### Strain normal to the plane of ZnS (zinc blende) as a function of biaxial strain in the (111) plane

We want the biaxial strain in the (111) plane at which ZnS (zinc blende) has a strain normal to the plane of -0.614 %, with a tolerance of 0.060 %. Each run is a PET-OMat-S calculation in UPET 0.3.1. For this question, the set of allowed settings is fixed: -1, -0.5, +0.5 and +1 %.

The first run, at -1 %, gives 0.572 %. At this point the result is too high. It is known that a crystal that is stretched in a plane usually gets thinner across it. Applying this, the next setting is +0.5 %, and the run gives -0.297 %.

A linear estimate from the last two runs puts the target near +1.05 %. We use the closest available setting, +1 %. It gives -0.577 %. This lies within the tolerance around the target, and the search is complete after three runs.